### Which of the crystals of three elements comes closest to the wanted maximum zone-centre phonon frequency without LO shift

This search runs through 15 crystals of three elements to find a maximum zone-centre phonon frequency without LO shift of 361.1 cm⁻¹, allowing 30.0 cm⁻¹. Calculations with SevenNet-0 in SevenNet are done for one crystal at a time. Values of the bulk modulus from earlier calculations are given below for all candidates.

\begin{tabular}{lr}
\hline
candidate & bulk modulus (GPa) \\
\hline
Nd2CuS4 (I4/mmm) & 94.8 \\
TiNb3O8 (Cmmm) & 221.7 \\
Mn3Al3Ir2 (P-6m2) & 142.6 \\
MgCoO2 (P3m1) & 118.0 \\
Zn2Al2O5 (P6\_3/mmc) & 167.3 \\
Rb2Ba3Sr3 (R3m) & 16.8 \\
TiNbSi4 (Amm2) & 145.4 \\
YRuBi (half-Heusler) & 84.1 \\
CaNb2O6 (Fm-3m) & 187.4 \\
IrRuO4 (Cmmm) & 246.9 \\
MgAs2O6 (P-42\_1m) & 143.8 \\
In2Ni3Ag (I4mm) & 109.1 \\
Ti2MoGe2 (P4/mbm) & 150.1 \\
Zn3Se2S (I-4m2) & 62.4 \\
Zn5HgO6 (P3m1) & 120.6 \\
\hline
\end{tabular}

For crystals of three elements, earlier results indicate that the maximum zone-centre phonon frequency without LO shift is mostly higher where the bulk modulus is higher. This serves as a guide.

For the first candidate, IrRuO4, the calculated maximum zone-centre phonon frequency without LO shift is 633.7 cm⁻¹. To bring the value down, a candidate with a lower bulk modulus is taken: CaNb2O6, at 187.4 GPa. The result is 910.0 cm⁻¹. Contrary to the expected tendency, CaNb2O6 lies further from the target than before. The bulk modulus alone does not decide the outcome, and the search goes on. A value above the target calls for a lower bulk modulus. The choice is Zn3Se2S, whose bulk modulus is 62.4 GPa, and its result is 263.3 cm⁻¹. A linear estimate places the target at a bulk modulus of about 81.3 GPa. Among those not yet calculated, YRuBi comes closest with 84.1 GPa. It yields 136.4 cm⁻¹. The rule of thumb fails for YRuBi, whose result moved away from the target. The bulk modulus is therefore only a partial guide, and the search continues. To raise the value, a candidate with a higher bulk modulus is taken: Mn3Al3Ir2, at 142.6 GPa. The result is 361.7 cm⁻¹. This crystal is the one sought, and the search ends.